The question is at which biaxial strain in the (010) plane the band gap of HfSi2GeO8 (Pm) reaches 4.43 eV, within 0.02 eV. Calculations with PBE0@PBE in GPAW 26.7.0 answer it. Geometries come from a separate, earlier relaxation with PBEsol. Calculations are available only at -1.5, 0, +1.5 and +3 %, so the answer must be chosen from these settings.

Starting at 0 % gives 4.60 eV. The value is too high so far, and the direction of change is not yet known, so +3 % is tried next. The result is 4.40 eV. With the target bracketed by the runs at 0 % and +3 %, the next run at +1.5 % yields 4.48 eV. Neither +1.5 % nor +3 % reaches 4.43 eV within the tolerance, although their results enclose it and the two settings are neighbours. The better of them is +3 %, giving 4.40 eV. A straight line between their results meets the target at about +2.4 %.